The task is to find, among 14 films that contain indium, a crystal whose band gap lies within 0.05 eV of 0.74 eV. Candidates are calculated one after the other with PBEsol in the unnamed code. Earlier calculations provide the mean nearest-neighbour distance for every candidate, as listed in the table.

| candidate | crystal structure | film | mean nearest-neighbour distance (Å) |
|---|---|---|---|
| In2CuAu3(110) | P4mm | 7.5 Å | 2.764 |
| GaIn4Sb3As2(010) | Cm | 8.9 Å | 2.636 |
| In5AgTe3(110) | – | 12 Å, Ag at the surface | 2.884 |
| Nb8In(110) | I4/mmm | 20.8 Å | 2.789 |
| CaGaIn(10-10) | – | 8 Å, In at the surface | 2.901 |
| GaIn3P4(010) | Cm | 8.2 Å | 2.434 |
| Y4InAgHg2(11-20) | R-3m | 12.9 Å | 3.083 |
| GaInSb2(100) | Pmn2_1 | 6.7 Å | 2.691 |
| In2BAs3(100) | Imm2 | 5.9 Å | 2.255 |
| AlGa2InSb4(11-20) | R3m | 11.0 Å | 2.663 |
| GaInN2(11-20) | R-3m | 6.3 Å | 2.011 |
| AlInSbAs(11-20) | P3m1 | 13.0 Å | 2.542 |
| In5As4P(100) | I-4 | 14.3 Å | 2.603 |
| In2S3(10-10) | R-3c | 3.8 Å | 2.469 |

Since earlier results for films that contain indium show that those with a larger mean nearest-neighbour distance mostly have a smaller band gap, the mean nearest-neighbour distance of each candidate offered a guide to where its band gap would lie. The first candidate is AlGa2InSb4(11-20), and its band gap comes out as 0.48 eV. The result is too low. Turning to a smaller mean nearest-neighbour distance, the next candidate is AlInSbAs(11-20) (2.542 Å), which gives 0.78 eV. This crystal is the one that was looked for, and the search ends after two runs.